Using optB88-vdW in CP2K 2026.2, I looked for the biaxial strain in the (001) plane at which the volume per atom of ZrTiPb2O6 (P4mm) equals 14.13 Å³ to within 0.01 Å³. The settings available to me were limited to 0, +0.5, +1 and +1.5 %.

My first run, at 0 %, gives 14.08 Å³. So far the value was too low. It is well established that stretching a crystal usually gives it more volume, so the next setting to try was +1 %, and it gave 14.13 Å³. That is close enough to the target of 14.13 Å³, so the search ends after two runs.